Finding the strain along [001] under uniaxial stress at which Sr4Te3S (Pm-3m) attains a chosen volume per atom

Using r2SCAN in VASP 6.6.1, I searched for the strain along [001] under uniaxial stress at which the calculated volume per atom of Sr4Te3S (Pm-3m) equals 35.21 Å³ to within 0.04 Å³. Calculations can be carried out only at the following settings: -1, 0, +1 and +2 %.

The first run, at 0 %, gave 35.49 Å³. It is known that stretching a crystal usually gives it more volume. As my value so far was too high, I moved to −1 %, where the calculation gave 35.22 Å³. With this value inside the tolerance, I stopped the search after two runs in total.